The question is: what pressure brings the density of Mg2SiO4 (I4/mmm) to 3.563 g/cm³, to within 0.009 g/cm³? The calculations use PBE in SIESTA. The available settings are 0, 2.5, 5 and 10 GPa. Values between them cannot be run.

Starting at 0 GPa, the calculation gives 3.516 g/cm³.

The next run uses 5 GPa and gives 3.613 g/cm³. This choice follows from two facts: the value so far is too low, and pressure raises the density.

A straight line through the last two runs reaches the target at about 2.4 GPa. The nearest available setting is 2.5 GPa, and it gives 3.565 g/cm³.

The result meets the target of 3.563 g/cm³ within the tolerance. The search stops here.